The aim is to find the biaxial strain in the (10-10) plane that brings the density of ZnTe (wurtzite) to 5.666 g/cm³ with a tolerance of 0.009 g/cm³. Calculations are carried out at the r2SCAN level in VASP. No settings other than -2.4, -1.6, -0.8 and 0 % were included in the calculations.

The search begins at 0 %, where the value is 5.606 g/cm³.

The result to date is too low. It is established that stretching a crystal usually lowers its density, so the search continues with −0.8 %, for which a value of 5.665 g/cm³ is obtained.

This value meets the target within the tolerance, and no further calculations are required.